Choosing the biaxial strain in the (100) plane that gives Si3GeO8 (C2/m) a target in-plane stress

This search seeks the biaxial strain in the (100) plane for which the in-plane stress of Si3GeO8 (C2/m) equals -9.32 GPa within 0.90 GPa. All runs are rigid-ion Morse calculations in LAMMPS. Only the settings -1.5, -0.75, +0.75 and +1.5 % are available for calculation.

The search starts at +1.5 %, which gives 8.56 GPa.
The search has so far given a value that is too high. We used the fact that more stretching needs more tensile stress to choose the next setting. That setting is -0.75 %. The result is -4.58 GPa.
A linear estimate from the last two runs places the target near -1.56 %. The run at -1.5 %, the nearest available setting, gives -9.34 GPa.
This result matches the target of -9.32 GPa within the tolerance. The search ends here, after three runs.